Here we search among 13 crystals of four elements for a formation energy of −3.069 eV/atom. A result within 0.100 eV/atom counts as a match. We calculate the candidates one after another with revTPSS in VASP. The table below lists the mean atomic mass of each candidate, which is already known:

| candidate | structure | mean atomic mass (u) |
|---|---|---|
| Li2TaNbO6 | R-3 | 38.37 |
| Li2TaAsO6 | R-3 | 36.57 |
| Sc3In4BN8 | P3m1 | 44.81 |
| Zn2CdHg2S5 | Imm2 | 80.47 |
| In4SbAsP2 | Pm | 89.74 |
| Li2ZrTeO6 | R3 | 32.87 |
| Ba2CaMoO6 | Fm-3m | 50.67 |
| Pt2Ir2SiGe3 | Pm | 127.57 |
| SrCuAuGe2 | I-4m2 | 98.68 |
| LaScAl2O6 | Imm2 | 33.38 |
| Ti3VSi4Ge4 | Imm2 | 49.78 |
| Ca2ZrTiO6 | P4/mmm | 31.52 |
| ZrTiPb2O6 | P4mm | 64.95 |

Let us use what is already known about crystals of four elements. For these crystals, earlier results show that a higher mean atomic mass mostly comes with a higher formation energy, and this helps us decide which candidate to try.

First we take Pt2Ir2SiGe3, for which the formation energy is −0.546 eV/atom. To bring the value down, a crystal with a lower mean atomic mass is needed. ZrTiPb2O6, with a mean atomic mass of 64.95 u, gives −2.408 eV/atom. If we draw a straight line through the last two results, it reaches the target at a mean atomic mass of roughly 42.72 u. The closest remaining candidate is Sc3In4BN8 (44.81 u), which gives −0.440 eV/atom. This is further from the target than before, which the rule of thumb did not predict for Sc3In4BN8. Clearly, other things besides the mean atomic mass play a part. We keep searching. Since the value exceeds the target, the next candidate should have a lower mean atomic mass. The calculation for Ca2ZrTiO6, whose mean atomic mass is 31.52 u, gives −3.122 eV/atom. This matches the target of −3.069 eV/atom, so this crystal is the one we were looking for. The search took four runs.